Among 14 crystals of 5 elements, we look for one with an effective electron mass of 0.64 mₑ within 0.06 mₑ. The effective electron mass is calculated for one candidate at a time with PBEsol in GPAW. The table below gives the band gap of each candidate. All values come from earlier calculations.

| candidate | structure | band gap (eV) |
|---|---|---|
| ZnCdCu4Si2Se8 | Pm | 0.4 |
| Y4HfTi2SnO14 | C2/m | 3.0 |
| BaSrHfPbO6 | F-43m | 2.6 |
| BaCdWMoO8 | I-4 | 2.6 |
| Mg2ZnCdS2O2 | Pm | 1.2 |
| BaSrTiSnO6 | P4/mmm | 1.7 |
| Tl2SnPbIBr5 | Pmmm | 0.4 |
| RbK2Ta3B2O12 | Amm2 | 2.7 |
| Zn3Cd3Te2Se3S | Cm | 0.8 |
| Cs2BaSnBr2Cl4 | I4/mmm | 3.1 |
| MgHfZnSnO6 | R3 | 3.1 |
| GaAg2BTeSe3 | P1 | 0.8 |
| BaMgWMoO8 | I-4 | 3.2 |
| ZrSi2GeN4O2 | P1 | 3.3 |

Among crystals of 5 elements, a larger band gap mostly goes with a larger effective electron mass. This is known from earlier results. We use it to choose the next candidate.

Starting with ZrSi2GeN4O2, the result is 1.38 mₑ.

Since the value is too high, Mg2ZnCdS2O2 is taken next for its smaller band gap of 1.2 eV. The result is 0.21 mₑ.

The last two results, joined by a straight line, point to a band gap of about 2.0 eV. BaSrTiSnO6 is nearest among those left (1.7 eV) and gives 0.64 mₑ.

The crystal therefore meets the target. No further candidates were examined.